Using PBEsol in the unnamed plane-wave code, we searched for the pressure at which the lattice parameter c of Zr3MoN4 (Cmmm) equalled 3.1703 Å within 0.0020 Å. Runs could be carried out only at 0, 3, 6 and 12 GPa, so the search was restricted to these settings.

The first run, at 0 GPa, gave 3.1927 Å. The result so far was too high. Since pressure usually shortens the lattice parameters, the next run used 6 GPa, which gave 3.1716 Å. The result was close enough to 3.1703 Å, within the tolerance, and the search stopped here.